**Determination of the biaxial strain in the (0001) plane giving a set density for TiTaN2 (P3m1)**

Target: a density of 8.52 g/cm³ within 0.01 g/cm³ for TiTaN2 (P3m1). Variable: biaxial strain in the (0001) plane. Calculations: PET-MAD-S 1.6, UPET. The admissible settings are 0, +0.8, +1.6 and +2.4 %, and no others.

At 0 %, the first run gives 8.61 g/cm³. The value so far is too high. Since stretching a crystal usually lowers its density, the next setting is +1.6 %, on the side this indicates. It gives 8.45 g/cm³. Estimate (straight line, last two runs): +0.90 %. Available setting closest to it: +0.8 %, with 8.53 g/cm³. 8.53 g/cm³ at +0.8 % is within the tolerance. Search finished after three runs.